At which biaxial strain in the (001) plane does Ba2TiSnO6 (P4/mmm) reach a density of 6.70 g/cm³, within 0.01 g/cm³? This is determined by calculations with PET-OMAD-S in UPET. Runs exist for 0, +1, +2 and +3 % only. Other settings are not covered.

The search starts at +2 %, which gives 6.52 g/cm³. 0 % is chosen next. The value so far is too low, and stretching a crystal usually lowers its density. The run with 0 % gives 6.70 g/cm³. The result matches 6.70 g/cm³ within the tolerance. The search ends after two runs.